This search looks for the biaxial strain in the (010) plane that brings the strain normal to the plane of HfTi2N3 (C2/m) to 0.536 % within 0.050 %, using UPET 0.3.1 with PET-OMat-S. You can choose from -1, -0.5, +0.5 and +1 %. Other settings cannot be run.

We start at +0.5 % and get -0.250 %.

We know that a crystal that is stretched in a plane usually gets thinner across it. With the current value too low, the workflow steps to -0.5 % and obtains 0.263 %.

A linear estimate from the last two runs suggests -1.03 %. The nearest setting on offer is -1 %, and it gives 0.528 %.

This is within the tolerance of the target, so the search stops here.